## Finding a target minimum direct gap among crystals of three elements

This search looks for a crystal with a minimum direct gap of 0.53 eV, within 0.10 eV, among 15 crystals of three elements. Each candidate in turn gets a PBE+D4 calculation in CP2K. From earlier calculations, the mean nearest-neighbour distance of every candidate is already known:

```json
[
  {"candidate": "AlBN2", "structure": "Amm2", "mean nearest-neighbour distance (Å)": 1.5586},
  {"candidate": "ZnHgS2", "structure": "P-4m2", "mean nearest-neighbour distance (Å)": 2.4023},
  {"candidate": "AlB3N4", "structure": "Pmm2", "mean nearest-neighbour distance (Å)": 1.4993},
  {"candidate": "Mg3ZnO4", "structure": "Pm-3m", "mean nearest-neighbour distance (Å)": 2.1383},
  {"candidate": "AlGa2Sb3", "structure": "P3m1", "mean nearest-neighbour distance (Å)": 2.6589},
  {"candidate": "In2CdTe4", "structure": "I-4", "mean nearest-neighbour distance (Å)": 2.8303},
  {"candidate": "Mg3ZnS4", "structure": "P-6m2", "mean nearest-neighbour distance (Å)": 2.4284},
  {"candidate": "LiCuBr2", "structure": "P-4m2", "mean nearest-neighbour distance (Å)": 2.4932},
  {"candidate": "In2SiO5", "structure": "Pnma", "mean nearest-neighbour distance (Å)": 1.8013},
  {"candidate": "Zn3CdO4", "structure": "Amm2", "mean nearest-neighbour distance (Å)": 2.0005},
  {"candidate": "Al2SbP", "structure": "P-4m2", "mean nearest-neighbour distance (Å)": 2.4674},
  {"candidate": "BaLiH3", "structure": "cubic perovskite", "mean nearest-neighbour distance (Å)": 2.1439},
  {"candidate": "KHgBr3", "structure": "R-3c", "mean nearest-neighbour distance (Å)": 2.9098},
  {"candidate": "InAgO2", "structure": "R-3m", "mean nearest-neighbour distance (Å)": 2.1198},
  {"candidate": "CaCd2P2", "structure": "P-3m1", "mean nearest-neighbour distance (Å)": 2.6949}
]
```

Among crystals of three elements, a larger mean nearest-neighbour distance mostly goes with a smaller minimum direct gap, according to earlier results. The search uses this to choose among the candidates.

First, we calculate In2SiO5 and obtain 2.11 eV. To bring the result down toward the target, we choose a larger mean nearest-neighbour distance: Al2SbP with 2.4674 Å, giving 0.63 eV. With this result, the crystal matches the target, and the search finishes.